# Search among crystals of space group P-3m1 that contain oxygen for a given mean nearest-neighbour distance

A crystal with a mean nearest-neighbour distance of 2.130 Å (tolerance 0.010 Å) is sought among 11 crystals of space group P-3m1 that contain oxygen. Each candidate is calculated in turn, using PBEsol in Quantum ESPRESSO.

For every candidate the mean atomic mass is known beforehand. It is given below.

| candidate | mean atomic mass (u) |
|---|---|
| Zr2NbO6 | 41.26 |
| Li2AlRhO4 | 25.97 |
| ScInAg2O4 | 54.94 |
| MnCoAg2O4 | 49.20 |
| Al2Mo4CO | 58.22 |
| Ba3RuSn2O9 | 59.63 |
| Ba3CaRu2O9 | 53.21 |
| BaSr2V3O9 | 40.63 |
| ZnCu2SiO4 | 35.57 |
| TiGeO4 | 30.75 |
| W2MoO9 | 50.64 |

Previous results show that, for crystals of space group P-3m1 that contain oxygen, the mean atomic masses and mean nearest-neighbour distances mostly rise together: a higher mean atomic mass goes with a larger mean nearest-neighbour distance. The choice was made accordingly. The search begins with W2MoO9, which gives 1.895 Å. Since the result is too low, Ba3RuSn2O9 follows, its mean atomic mass being higher at 59.63 u. It gives 2.195 Å. From a straight line through the latest two points, a mean atomic mass of about 57.68 u is expected. Al2Mo4CO (58.22 u) is calculated next: 2.314 Å. Contrary to expectation, Al2Mo4CO lies further from the target. So the mean atomic mass alone does not decide the outcome, and the search goes on. To bring the value down, Ba3CaRu2O9 is calculated (mean atomic mass 53.21 u, lower): 2.136 Å. This result meets the target of 2.130 Å, so the crystal sought has been found, after four runs.